Question: which of the 10 crystals of two elements reaches a Debye temperature of 216.7 K, within 10.0 K? It is answered by calculating one candidate at a time with LDA in the unnamed plane-wave code. Given data: the mean nearest-neighbour distance of every candidate, taken from earlier calculations.

| candidate | structure | mean nearest-neighbour distance (Å) |
|---|---|---|
| InP | wurtzite | 2.52 |
| NbPt3 | Cu3Au type | 2.78 |
| ScRh | CsCl type | 2.73 |
| ThPt3 | Cu3Au type | 2.94 |
| IrO2 | Pa-3 | 1.98 |
| VPt3 | Cu3Au type | 2.72 |
| Al3Cd | P-6m2 | 2.82 |
| GeS | rock salt | 2.65 |
| TiNi5 | F-43m | 2.39 |
| TaPt3 | Cu3Au type | 2.78 |

Guide for the choice: in earlier results for crystals of two elements, the Debye temperature is mostly lower where the mean nearest-neighbour distance is larger.

1. For TaPt3, the first candidate, the calculation gives 273.7 K.
2. Too high. Next is ThPt3, chosen for its larger mean nearest-neighbour distance of 2.94 Å, and it gives 220.4 K.

This is the crystal that was looked for, so the search ends here.